This search looked for a crystal among 11 crystals that contain lithium with a refractive index of 2.60, within 0.04. The refractive index was computed one candidate at a time, with PBE in VASP.

The table below lists the band gap of each candidate, taken from earlier calculations.

```
candidate         band gap (eV)
Na3LiBr4 (Pm-3m)            4.2
LiTiSnSbO6 (R3)             1.7
LiO (P-62m)                 1.8
LiAgCl2 (Pmn2_1)            2.4
Li3As (P6_3/mmc)            0.6
LiTaO3 (P4/mbm)             2.4
Li2GeTeO6 (R3)              1.8
Li2TiMoO6 (R3)              2.6
NaLiTe (P4/nmm)             2.3
LiBr (wurtzite)             4.9
NaLiCl2 (P4/mmm)            5.4
```

The choice was guided by earlier results for crystals that contain lithium, in which a larger band gap was mostly found together with a lower refractive index. The first calculation was for LiBr, and the result was 1.66. Since the result was below the target, I moved to a smaller band gap and took LiO (1.8 eV). This gave 1.69. Because the result was too low, the search turned to a smaller band gap. Li3As, with a band gap of 0.6 eV, gave 2.75. To bring the value down, a candidate with a larger band gap was needed. The choice was LiTiSnSbO6, at 1.7 eV, and its result was 2.59. This matched the target of 2.60, and the search was stopped.